**Tuning the shear modulus of InN (zinc blende) by share of In replaced by Ga**

The aim is to find the share of In replaced by Ga that brings the shear modulus of InN (zinc blende) to 104.7 GPa, to within 3.0 GPa. Calculations use PBE in VASP 6.6.1. Only the settings 0, 25, 50, 75 and 100 % are available for runs.

We start at 75 % and obtain 85.0 GPa. Too low so far. To find the right direction, a second run at 25 % is made, giving 60.8 GPa.

Since the value moved away, we try 100 % instead, which yields 102.7 GPa. That is close enough to the target of 104.7 GPa, and the search stops here.